### Finding a wanted minimum direct gap among crystals that contain nitrogen

Among 9 crystals that contain nitrogen, one with a minimum direct gap of 2.2 eV is sought. The tolerance is 0.1 eV. Candidates are calculated one after the other with PBE in ABINIT 10.8.3. Relaxation of the structures was done first, with PBEsol. For all candidates, the mean atomic mass is known in advance. The values follow.

| candidate | structure | mean atomic mass (u) |
|---|---|---|
| ScGa2BN4 | Cm | 31.41 |
| BN | zinc blende | 12.41 |
| Al7InN8 | Cm | 25.98 |
| ScAlN2 | R-3m | 24.99 |
| Si3N4 | P6_3/m | 20.04 |
| Sc2InN3 | P-3m1 | 41.13 |
| MgGa2GeN4 | Pmm2 | 36.55 |
| AlGaBN3 | P3m1 | 24.92 |
| AlGa2N3 | P6_3mc | 34.74 |

Among crystals that contain nitrogen, a higher mean atomic mass mostly goes with a smaller minimum direct gap. Earlier results show this. The choice of candidate follows from it.

1. The search starts with Al7InN8. The result is 3.2 eV.
2. The result is above the target. So a crystal with a higher mean atomic mass comes next: ScGa2BN4, at 31.41 u. It yields 2.2 eV.

This crystal is the one sought. The search ends.